## Search over thickness of a film with (010) faces for a target ionisation energy in OsP2 (Pnnm)

Task for OsP2 (Pnnm): tune the thickness of a film with (010) faces until the ionisation energy hits 5.59 eV, within 0.02 eV. All runs use HSE06 in VASP. We take structures that were relaxed beforehand with r2SCAN, not with the method of these calculations. The only settings we can calculate are 5.9, 8.8, 11.8 and 14.7 Å.

We start at 8.8 Å and get 5.68 eV.

The result lies above the target. To find out which way to go, we run at 5.9 Å and get 5.60 eV.

The value is close enough to 5.59 eV, so the search closes after two runs.